Calculations with rigid-ion Morse in LAMMPS 22 Jul 2025 were used to find the biaxial strain in the (0001) plane that brought the in-plane stress of Ba2SrZr2SnO9 (P3m1) to 5.9 GPa, within 0.6 GPa. The runs were limited to -2, -1, +1 and +2 %. No other settings were possible.

The first run, at −1 %, gave −3.1 GPa.

So far the result was too low. It is known that more stretching needs more tensile stress. On that basis +1 % was chosen next. It gave 3.0 GPa.

A linear estimate placed the target at about +2.0 %. The run was made at +2 % instead, as the nearest possible setting, and gave 5.7 GPa.

The result lay within the tolerance, so the search stopped there.